Question: at which biaxial strain in the (001) plane does the mean nearest-neighbour distance of ZrZnTl2S4 (C2/m) reach 2.6693 Å, within 0.0010 Å? Answered with PET-MAD-S 1.6 calculations in UPET. Calculations can be done at 0, +1, +2 and +3 % only.

At 0 % the calculation gives 2.6510 Å. The value so far is too low. Since stretching a crystal usually moves its atoms apart, the next setting is +1 %, which gives 2.6607 Å. From a linear estimate, the target lies at about +1.9 %. Running the nearest setting, +2 %: 2.6691 Å. That lies close enough to the target of 2.6693 Å, and the search stops here after three runs.